## Screening films that contain arsenic for a chosen density of states near the Fermi level

The aim is to find, among 15 films that contain arsenic, a crystal whose density of states near the Fermi level is 0.741 states/eV per atom to within 0.030 states/eV per atom. Each candidate is calculated in turn with PBEsol using GPAW 26.7.0.

From earlier calculations, the mean nearest-neighbour distance of each candidate is already known:

| candidate | crystal structure | film | mean nearest-neighbour distance (Å) |
|---|---|---|---|
| LiSn2As2(11-20) | R-3m | 8.0 Å | 2.664 |
| YAs(001) | rock salt | 14.6 Å | 2.839 |
| SrPd2As2(100) | I4/mmm | 6.5 Å | 2.609 |
| Mn2As(100) | P4/nmm | 8.9 Å | 2.407 |
| LaCo2As2(101) | I4/mmm | 7.5 Å | 2.404 |
| Ti4ZnAs4Se(001) | I4/mmm | 5.1 Å | 2.506 |
| RbFe2As2(101) | I4/mmm | 7.2 Å | 2.527 |
| In2WMoAs2(010) | C2/m | 8.3 Å | 2.612 |
| V3Si4As2(001) | C222 | 19.3 Å | 2.447 |
| CrPtSbAs(10-10) | – | 7 Å, As at the surface | 2.611 |
| BaPd2As2(100) | I4/mmm | 4.5 Å | 2.589 |
| Co4AsP3(001) | – | 11 Å, As at the surface | 2.193 |
| SbAs(0001) | – | 7 Å, As at the surface | 2.802 |
| Mo3AsC2(10-10) | – | 8 Å, As at the surface | 2.190 |
| TaSiAs(100) | P4/nmm | 5.2 Å | 2.578 |

The choice of candidates is guided by earlier results for films that contain arsenic, in which a larger mean nearest-neighbour distance has mostly gone together with a lower density of states near the Fermi level. For the first candidate, LiSn2As2(11-20), the calculated density of states near the Fermi level is 0.312 states/eV per atom. Being too low, this calls for a candidate with a mean nearest-neighbour distance that is smaller. LaCo2As2(101), at 2.404 Å, gives 0.738 states/eV per atom. LaCo2As2(101) meets the target with 0.738 states/eV per atom, after two runs.